I looked for the biaxial strain in the (0001) plane at which the density of NbMo3Se4S4 (P3m1) comes to 5.728 g/cm³, within 0.030 g/cm³, using PBE+D3(BJ) in VASP 6.6.1. Runs are possible only at 0, +1.5, +3 and +4.5 %.

The first run, at 0 %, gives 6.081 g/cm³. The value so far is too high. Since stretching a crystal usually lowers its density, the next run was +3 %, which gave 5.794 g/cm³. Right direction, too short a step. Going further, to +4.5 %, gives 5.658 g/cm³. Between the neighbouring settings +3 % and +4.5 %, the result crosses 5.728 g/cm³, but neither one is within the tolerance. So no available setting meets the target. The closest result is 5.794 g/cm³, from +3 %. Linear interpolation puts 5.728 g/cm³ at about +3.7 %.